This search concerns FeNiB2 (Amm2) and its volume per atom. The target is 7.782 Å³, with a tolerance of 0.020 Å³. The setting to vary is the biaxial strain in the (001) plane, and the runs use PBE in VASP 6.6.1. We can run calculations at the following settings only: -2.4, -1.2, 0, +1.2 and +2.4 %.

The search starts at 0 %. The result is 8.016 Å³.
The last value was too high. It is known that stretching a crystal usually gives it more volume. We therefore try −2.4 %. With this setting the result is 7.789 Å³.
The result falls inside the tolerance. The search is complete.